## Finding the shear strain between [100] and [001] at which Si2Ge3Sn (I-4m2) reached the mean nearest-neighbour distance we wanted

What we set out to find was the shear strain between [100] and [001] that brought the mean nearest-neighbour distance of Si2Ge3Sn (I-4m2) to 2.471 Å within 0.001 Å, using PBE calculations in GPAW. Only the settings 0, +1.2, +2.4 and +3.6 % are admissible for the calculations.

The first run, at +2.4 %, gave 2.476 Å. That was too high, and from one run we could not tell which way to move, so we ran a second one at 0 %. It gave 2.485 Å. From the last two runs, a linear estimate gave about +3.7 %. We could not run exactly there, so we took +3.6 % and got 2.471 Å. That fell inside the tolerance, and we were done after three runs.

For reference, this is every run we made, listed in the order we made them.

| strain (%) | mean nearest-neighbour distance (Å) |
|---|---|
| 2.4 | 2.476 |
| 0 | 2.485 |
| 3.6 | 2.471 |